We have 11 crystals that contain oxygen. We want one with a density of 4.887 g/cm³, give or take 0.100 g/cm³. Each candidate is calculated separately with PET-MAD-S 1.6 in UPET. Each candidate has a known mean atomic mass. The following table lists them.

```
candidate,mean atomic mass (u)
Li2Co3SbO8 (R-3m),31
Ti2NbWO8 (Cm),42
ZrO2 (I4_1/amd),41
Li2MoGeO6 (R-3),28
Zn2GeSnO6 (C2/m),42
HfCu2WO6 (R-3),59
Y3AlO6 (R3),39
SrGePbO4 (P2_12_12_1),62
TiSO4 (Cmmm),24
BaSrHf2O6 (Fm-3m),68
LaHO2 (P2_1/m),43
```

Earlier work on crystals that contain oxygen gives us a hint. If the mean atomic mass is higher, the density is mostly higher as well. We follow this hint when choosing. The first candidate is Y3AlO6. Its density comes out as 5.102 g/cm³. The value lies above the target. The next candidate should have a lower mean atomic mass. Li2MoGeO6 has 28 u, and it gives 4.893 g/cm³. This crystal fits. The search is over.